The task is to find the biaxial strain in the (001) plane giving GaNi2Bi (Pmn2_1) a mean nearest-neighbour distance of 2.5329 Å, to within 0.0006 Å. Runs are done with PBE in VASP 6.6.1. Only the settings -1.6, -0.8, 0, +0.8 and +1.6 % are available for runs.

Run 1 at -0.8 % gives 2.5360 Å. It is known that stretching a crystal usually moves its atoms apart. With the value too high, the next setting is -1.6 %, and it gives 2.5326 Å. That lies within tolerance of the target of 2.5329 Å. The search ends after two runs. By interpolation, the value would be exactly 2.5329 Å at about -1.529 %.